Using EAM in LAMMPS 22 Jul 2025, we search for the strain along [0001] under uniaxial stress at which the transverse strain of Co3NiCu (R3m) equals -0.142 % to within 0.040 %. The only settings at which we can run the calculation are -1.6, -0.8, +0.8 and +1.6 %.

At +1.6 %, the first calculation gives a value of -0.329 %. We know that a crystal that is stretched in one direction usually shrinks across it. With the current value too low, this points us toward -0.8 %, and the run there gives 0.194 %.

A linear estimate from the last two runs places the target near +0.74 %. The nearest setting we can use is +0.8 %, and there the calculation gives -0.170 %. Since this is within the tolerance of the target, the search ends at this point.